Here I determine the biaxial strain in the (0001) plane at which Ga2In2TeSe3 (P3m1) reaches a volume per atom of 28.2 Å³, within 0.1 Å³, by calculation with r2SCAN+D3(BJ) in VASP. I can only carry out calculations at -2.4, -1.6, -0.8 and 0 % and at no other setting.

My first calculation is at 0 %, and the result is 28.5 Å³.

So far the value is too high. From physics, stretching a crystal usually gives it more volume. I therefore continue with -0.8 %, and the result is 28.2 Å³.

This is within the tolerance, so the search ends here after two runs.